Calculations with EAM in LAMMPS are made one candidate at a time to find which of 12 crystals that contain cobalt has a Debye temperature of 360.9 K, within 6.0 K.

Earlier calculations give the following values of mean nearest-neighbour distance for the candidates.

\begin{tabular}{lr}
\hline
candidate & mean nearest-neighbour distance (Å) \\
\hline
CoCuAu2 (C2/m) & 2.6777 \\
FeCoPd (Imm2) & 2.5749 \\
Fe4CoNi3 (R3m) & 2.5118 \\
FeCo2Pt (P4/mmm) & 2.5567 \\
Co4Ni3Cu5 (Pmm2) & 2.4964 \\
CoNi8 (I4/mmm) & 2.4885 \\
CoCu (C2) & 2.5110 \\
FeCoNiPt (P4mm) & 2.4872 \\
CoCu (C2/m) & 2.5119 \\
CoNi2Pd (R3m) & 2.5127 \\
Fe3Co2Ni7 (Pmm2) & 2.5019 \\
CoCu2Pt (R3m) & 2.5541 \\
\hline
\end{tabular}

The choice of candidates follows a trend seen in earlier results for crystals that contain cobalt, where a larger mean nearest-neighbour distance mostly goes with a lower Debye temperature.

1. The search starts with CoCu (C2/m), which gives 386.5 K.
2. This is above the target, so the next candidate has a larger mean nearest-neighbour distance: CoNi2Pd, with a mean nearest-neighbour distance of 2.5127 Å. It gives 362.2 K.

This matches the target within the tolerance, so this crystal is the one sought.